Calculations with PBEsol in GPAW were run for Ga2TeS2 (I4_1md) to find the biaxial strain in the (110) plane giving a density of 4.259 g/cm³, within 0.008 g/cm³. Runs were limited to -0.75, 0, +0.75 and +1.5 %, and the answer was sought among these settings only.

The search began with a run at +0.75 % and a result of 4.281 g/cm³.

The value at that point was too high. Since stretching a crystal usually lowers its density, the next run used +1.5 %, which gave 4.240 g/cm³.

The search ended without a match. Between +0.75 % and +1.5 %, which are neighbours among the available settings, the result crossed 4.259 g/cm³, yet neither value was close enough. Of the two, +1.5 % was closer with 4.240 g/cm³. Interpolating linearly gave an estimate of about +1.15 %.